Goal for AlNi (CsCl type): find the share of Al replaced by Ge that gives a density of 6.88 g/cm³, to within 0.10 g/cm³. Runs are done in the unnamed code at the PBEsol level. We can set up runs at 0, 25, 50, 75 and 100 % and at no other setting.

The first setting tried is 0 %, which gives 6.07 g/cm³.

With the first run at the end of the range and the result too low, the search can only go one way. 25 % comes next and gives 6.84 g/cm³. Close enough to 6.88 g/cm³. Stopped after two runs.